Let's search 16 crystals that contain tungsten for one whose density comes to 16.07 g/cm³, within 0.50 g/cm³, calculating one candidate at a time with PBE in VASP. Already known for each candidate is its mean atomic mass, shown below.

| candidate | structure | mean atomic mass (u) |
|---|---|---|
| WH3Cl4 | I4/m | 41.1 |
| Tb4WO | I4/mmm | 139.3 |
| LiW | Cmmm | 95.4 |
| WSiGe4 | P4/mmm | 83.7 |
| NaSrYWO6 | F-43m | 47.9 |
| AgW | P6/mmm | 145.9 |
| WC | P6_3mc | 97.9 |
| ZrWSe3 | P4/mmm | 102.4 |
| V2W | R-3m | 95.2 |
| WBr2F2 | P-3m1 | 76.3 |
| K3RuW | P4mm | 80.4 |
| WMo3 | Fm-3m | 117.9 |
| WC | P6_3/mmc | 97.9 |
| W3Ge | Fm-3m | 156.0 |
| Ti2WSi4 | I4/mmm | 56.0 |
| Cu4W | P6/mmm | 87.6 |

We can lean on earlier results here. For crystals that contain tungsten, a higher mean atomic mass mostly comes with a higher density. Starting with WH3Cl4, we get a density of 3.02 g/cm³. The result lies below the target. The next candidate therefore has a higher mean atomic mass, namely AgW at 145.9 u, and gives 12.56 g/cm³. This undershoots. The search turns to W3Ge, whose mean atomic mass is higher at 156.0 u. The result is 16.37 g/cm³. Here we have it: this crystal is the one we wanted.